### Matching a given minimum direct gap among crystals that contain aluminium

Among 14 crystals that contain aluminium, the one with a minimum direct gap of 1.886 eV, within 0.100 eV, is sought. Candidates are calculated one after another with r2SCAN, using VASP 6.6.1.

Values of volume per atom from earlier calculations are available for all candidates and are given below.

```
candidate    structure  volume per atom (Å³)
LaTiAlSnO6       F-43m                11.406
AlCuSeS             Cc                19.886
ZnAlGaO4          Imma                 9.907
Al2InSbAs2       I-4m2                26.819
AlGa2Cu3O6        C2/m                10.613
Al2GaIn2Sb5         Cm                31.521
AlCdNO          Pmc2_1                12.805
Al3Ga2InN6        P31m                11.532
Al2GaB3N6         P3m1                 8.343
AlGaSe3           C2/m                22.365
Al5SbAsP3          R3m                22.594
Al3InPN3            Pm                13.708
AlAgS2            R-3m                19.581
AlB3P4           P-43m                13.810
```

In selecting candidates, use was made of the observation that crystals that contain aluminium with a larger volume per atom mostly have a smaller minimum direct gap, according to earlier results. For the first candidate, AlGaSe3, the minimum direct gap comes out as 0.793 eV. The result lies below the target, so AlB3P4, whose volume per atom is smaller at 13.810 Å³, is calculated next. It yields 1.248 eV. Since the result is too low, ZnAlGaO4 is chosen next for its smaller volume per atom of 9.907 Å³. Its calculated value is 3.946 eV. The straight line through the two latest results indicates a volume per atom of about 12.887 Å³. Among those left, AlCdNO, at 12.805 Å³, is nearest. It yields 1.932 eV. As the result lies within the tolerance, the search ended with this crystal.